## Matching a desired effective electron mass within crystals that contain niobium

This study searches 16 crystals that contain niobium for an effective electron mass of 1.8 mₑ within 0.1 mₑ. Each candidate is evaluated in turn with r2SCAN as implemented in VASP. All structures had been optimised with PBEsol before the present calculations. Previously computed values of the band gap are collected for all candidates in the following table.

| candidate | structure | band gap (eV) |
|---|---|---|
| NbPO5 | P4/nmm | 3.730 |
| LiNbO2 | P6_3/mmc | 1.819 |
| NaNbSO2 | P4/mmm | 1.225 |
| LuScTaNbO8 | P2 | 4.162 |
| Sc2TaNbO8 | P2 | 4.179 |
| Li2TaNbO6 | R-3 | 3.318 |
| Li2TaNbO6 | P4/m | 2.483 |
| Ba2NbInO6 | P4/mmm | 0.335 |
| NbNO5 | P4/nmm | 2.454 |
| NbInO4 | P-4m2 | 2.364 |
| K3TaNb2O9 | Cm | 2.445 |
| Ba2LaNbO6 | Pmm2 | 2.918 |
| K2TaNbO6 | Pm | 2.325 |
| Rb2TaNbO6 | Pm | 2.450 |
| NbTlPb2O6 | Amm2 | 1.630 |
| Nb2Te2O9 | Fdd2 | 3.187 |

Previous results for crystals that contain niobium reveal a positive correlation: those with a larger band gap mostly exhibit a larger effective electron mass. This informs the order of evaluation.

The first candidate, Sc2TaNbO8, gives an effective electron mass of 2.0 mₑ. The result is above the target, so NbPO5, with a smaller band gap of 3.730 eV, is calculated next and gives 1.8 mₑ. The result agrees with 1.8 mₑ within the tolerance, so this crystal is the one sought.